**Which of the crystals that contain barium has the wanted Young's modulus**

This entry searches 12 crystals that contain barium for one with a Young's modulus of 60.38 GPa, allowing 7.00 GPa. I calculate candidates in turn with PBEsol, using VASP 6.6.1. The formation energy of each candidate is known from earlier calculations and is listed below.

```
candidate            formation energy (eV/atom)
BaIn3 (Cu3Au type)                       -0.293
Ba2TiSnO6 (Fm-3m)                        -2.809
BaPbF6 (R-3m)                            -2.708
Ba2ZrTaO6 (Fm-3m)                        -3.200
BaPdTe (I4_1md)                          -1.198
BaHf2PbO6 (Pmm2)                         -3.070
Ba2Mg4BiAs3 (Cm)                         -0.856
BaCuSF (P4/nmm)                          -2.115
Ba2NbO4 (I4/mmm)                         -2.913
BaSrSbCl (P4/mmm)                        -1.573
Rb2BaMgP2O8 (P-3m1)                      -2.620
BaHf2SnO6 (P4/mmm)                       -3.006
```

Earlier results for crystals that contain barium show that those with a higher formation energy mostly have a lower Young's modulus. This guides the choice of the next candidate.

The first candidate is BaHf2SnO6, and its Young's modulus comes out as 239.11 GPa. That is too high, so the next candidate should have a higher formation energy: Ba2Mg4BiAs3, with -0.856 eV/atom. It gives 74.89 GPa. Since the value is too high, a higher formation energy is needed. BaIn3 has -0.293 eV/atom and gives 57.58 GPa. The search ends with BaIn3, which gives 57.58 GPa, close enough to 60.38 GPa, after three runs.